Searching crystals that contain indium for the desired longitudinal speed of sound

This section follows a search through 13 crystals that contain indium for a longitudinal speed of sound of 3.0 km/s, with a tolerance of 0.2 km/s, where each candidate was calculated in turn with r2SCAN in the unnamed plane-wave code. For every candidate, the table below gives the mean atomic mass, which was known beforehand.

```json
[
  {"candidate": "Al3Ga2InP6 (P31m)", "mean atomic mass (u)": 43},
  {"candidate": "In3Pb (Cmmm)", "mean atomic mass (u)": 138},
  {"candidate": "GaInSbP (R3m)", "mean atomic mass (u)": 84},
  {"candidate": "GaInP2 (R3m)", "mean atomic mass (u)": 62},
  {"candidate": "AlIn2Fe3Co6 (Immm)", "mean atomic mass (u)": 65},
  {"candidate": "AlIn3N4 (P3m1)", "mean atomic mass (u)": 53},
  {"candidate": "In2AuSb3 (Imm2)", "mean atomic mass (u)": 132},
  {"candidate": "GaIn3Sb4 (P-43m)", "mean atomic mass (u)": 113},
  {"candidate": "In3BAs2P2 (R3m)", "mean atomic mass (u)": 71},
  {"candidate": "AlInBi2 (Amm2)", "mean atomic mass (u)": 140},
  {"candidate": "ScInO3 (R3c)", "mean atomic mass (u)": 42},
  {"candidate": "Sc2InN3 (Immm)", "mean atomic mass (u)": 41},
  {"candidate": "In4SbAsP2 (Amm2)", "mean atomic mass (u)": 90}
]
```

For crystals that contain indium, previous results indicate that the longitudinal speed of sound is mostly lower when the mean atomic mass is higher, and the search made use of this. Al3Ga2InP6 is taken first, and its longitudinal speed of sound comes to 6.7 km/s. To bring the value down, the search moves to a higher mean atomic mass and takes GaIn3Sb4 (113 u), which gives 3.6 km/s. The two most recent results, joined by a straight line, point to a mean atomic mass near 127 u, and In2AuSb3, with 132 u the closest of those left, gives 2.9 km/s. This is the crystal that was sought, and the search ends here.